This entry documents a search for the biaxial strain in its plane at which PbSeO3 (single layer) attains a minimum direct gap of 3.848 eV (tolerance 0.010 eV), using PBEsol in Quantum ESPRESSO. Calculations are available only at the following settings: -1.5, 0, +1.5 and +3 %.

The run at -1.5 %, the first of the series, gives 3.923 eV. The search began at the end of the range of settings. That result exceeded the target, which leaves settings in only one direction. Accordingly, 0 % followed, with a result of 3.851 eV. With this result the target of 3.848 eV is met within the tolerance, and the search ends.